Using the unnamed code with PBEsol, I determine at which thickness of a film with (100) faces the density of states near the Fermi level of YScSb (P4/nmm) is 1.742 states/eV per atom, to within 0.030 states/eV per atom. My calculations are restricted to the settings 4.3, 6.4, 8.6 and 10.7 Å, so I cannot evaluate any value in between.

My first calculation is at 6.4 Å, with a result of 1.449 states/eV per atom. The result falls short of the target. To see which way to move, I make a second run at 10.7 Å, which gives 1.172 states/eV per atom. That was the wrong direction. Next I take 4.3 Å, on the other side, with a result of 1.736 states/eV per atom. That meets the target of 1.742 states/eV per atom within the tolerance, and the search ends after three runs.